### Tuning the density of La4PbSb2 (I-42d) by biaxial strain in the (001) plane

This search determines the biaxial strain in the (001) plane that gives La4PbSb2 (I-42d) a density of 7.06 g/cm³ within 0.01 g/cm³. Each run is a PBE calculation in VASP 6.6.1. Only the following settings can be computed: 0, +0.8, +1.6 and +2.4 %.

At +2.4 %, the first calculation gives 6.92 g/cm³. The last result is too low. Given that stretching a crystal usually lowers its density, the search moves to +1.6 %. This setting yields 6.99 g/cm³. The last two runs define a straight line that meets the target at about +0.80 %. Running at the nearest available setting, +0.8 %, gives 7.06 g/cm³. This meets the target within the tolerance. The search ends after three runs.

For reference, all runs are tabulated below in the order of execution.

| strain (%) | density (g/cm³) |
|---|---|
| 2.4 | 6.92 |
| 1.6 | 6.99 |
| 0.8 | 7.06 |